Problem: find a crystal among 9 point defects in crystals that contain antimony with a change in volume per atom of 1.450 %, within 0.060 %. Method: calculate the change in volume per atom with PET-OMAD-S in UPET, candidate by candidate. We begin from earlier calculations, which give the following distance to the site's neighbours for the candidates.

| candidate | crystal structure | defect | mean distance to neighbours (Å) |
|---|---|---|---|
| LiSb | P4/mmm | Ga-doped, cell of 32 atoms | 3.13 |
| GaInSbAs | R3m | Si-doped, cell of 28 atoms | 2.52 |
| In4CdSb4S | R3m | Te-doped, cell of 30 atoms | 2.89 |
| GaSb | zinc blende | 6.25% Sn | 2.81 |
| Al2Ga2Sb3As | R3m | 16.7% Sn | 2.69 |
| In3SbAs2 | P3m1 | Si-doped, cell of 24 atoms | 2.56 |
| Al2Ga3SbAs4 | R3m | 8.33% Se | 2.57 |
| Al4Ga4Sb5As3 | Cm | Sn-doped, cell of 32 atoms | 2.75 |
| Ga2SbAs | P-4m2 | 12.5% Sn | 2.58 |

Among point defects in crystals that contain antimony, a larger distance to the site's neighbours mostly goes with a larger change in volume per atom, according to earlier results. We use this to choose the next candidate.

1. We begin with Si-doped GaInSbAs. Its change in volume per atom comes out as 0.109 %.
2. Since the value is too low, we choose GaSb with 6.25% Sn, whose distance to the site's neighbours is larger, at 2.81 Å. Its result is 1.428 %.

Since this result lies within the tolerance, this crystal is the one sought.